Goal: among 9 crystals of space group P3m1, find one with a basal-plane lattice thermal conductivity at 300 K of 13.28 W/(m K) (tolerance 2.00 W/(m K)). Each candidate is calculated separately in VASP at the PBEsol level. Listed here: Debye temperature for every candidate, taken from earlier calculations.

| candidate | elastic Debye temperature (K) |
|---|---|
| Al2InP3 | 415 |
| CaMg2AsP | 436 |
| MgHgSe2 | 172 |
| MgCdS2 | 259 |
| Cd3TeS2 | 188 |
| B2PN | 1234 |
| Ga3AsP2 | 395 |
| GaBPN | 752 |
| BeHgS2 | 277 |

For crystals of space group P3m1, earlier results link a higher Debye temperature with a higher basal-plane lattice thermal conductivity at 300 K in most cases. Candidates are picked with this in mind. For MgHgSe2, taken first, the basal-plane lattice thermal conductivity at 300 K is 2.38 W/(m K). The result lies below the target. The next candidate therefore has a higher Debye temperature: MgCdS2, at 259 K, which gives 13.35 W/(m K). Close enough to 13.28 W/(m K), so this crystal is the answer. Stopped after two runs.